The task here is to find the biaxial strain in the (0001) plane at which the volume per atom of SrCd2As2 (P-3m1) comes to 25.44 Å³, within 0.08 Å³. We answer it by calculation with PBEsol in VASP 6.6.1. Calculations are available only at the following settings: -2.4, -1.2, 0, +1.2 and +2.4 %.

At -2.4 %, the starting point, the result is 24.29 Å³. It helps here to recall that stretching a crystal usually gives it more volume. The value obtained so far is too low, so the next run uses -1.2 %, on the side this indicates, and yields 24.68 Å³.

The last two runs, joined by a straight line, point to roughly +1.1 %. At +1.2 %, the nearest available setting, the result is 25.46 Å³. The target of 25.44 Å³ is thus met within the tolerance, and the search ends.